For CdSe (zinc blende), the share of Se replaced by S is to be found at which the mean nearest-neighbour distance equals 2.5665 Å to within 0.0050 Å. The question is answered by calculations with revPBE+D3(BJ), using CP2K. No settings other than 0, 25, 50, 75 and 100 % were considered in the calculations.

A first run is made at 75 %. It gives 2.5486 Å.

The value is too low. Since one run does not show which way to go, a second run is made at 50 %. It gives 2.5650 Å.

The deviation from the target is within the tolerance. The search was therefore closed.